### Searching crystals of space group P-4m2 for a wanted band gap

This entry records a search among 13 crystals of space group P-4m2 for a band gap of 1.9 eV, within 0.1 eV. I run revPBE in Elk for one candidate at a time. Before these calculations I relaxed the structures with PBEsol. I already have the mean atomic mass for all candidates, as follows.

```
candidate,mean atomic mass (u)
GaInSb2,107
AlSbP2,53
Ga2AsP,61
NbInO4,45
AlGa2InP4,51
AlGa3As2P2,56
AlGa3Sb2As2,79
ZrNbO4,41
ScNbO4,34
GaInAs2,84
GaInBi2,151
AlInP2,51
ZrHfO4,56
```

In earlier results for crystals of space group P-4m2, the mean atomic mass and the band gap mostly move in opposite directions, with a higher mean atomic mass usually meaning a smaller band gap. This guides my choice.

I start with GaInBi2, which gives 0.0 eV. To bring the value up I go to a lower mean atomic mass: GaInSb2 at 107 u gives 0.0 eV. The value falls short, so the next candidate is Ga2AsP, with the lower mean atomic mass of 61 u. I get 1.2 eV. Going by a straight line through the last two results, the target lies near a mean atomic mass of 34 u. The closest remaining candidate is ScNbO4, at 34 u, which gives 1.9 eV. This crystal meets the target within the tolerance, and I stopped after four runs.